The share of Nb replaced by Ta required for a prescribed lattice parameter a in Rb2KNb3O9 (P3m1)

This search targets a lattice parameter a of 5.688 Å (within 0.002 Å) for Rb2KNb3O9 (P3m1) by varying the share of Nb replaced by Ta. All runs use PBEsol in the unnamed code. Only the settings 0, 33.3, 66.7 and 100 % could be computed, so the answer has to be chosen from among them.

The initial run at 0 % gives a value of 5.712 Å. My first result, obtained at one limit of the settings, exceeded the target. With only one direction left to explore, I ran 33.3 % next and obtained 5.698 Å. Following a straight line through the last two runs, the target should lie near 57 %. The nearest available setting, 66.7 %, gives 5.687 Å. This matches the target of 5.688 Å within the tolerance, so I stopped the search after three runs.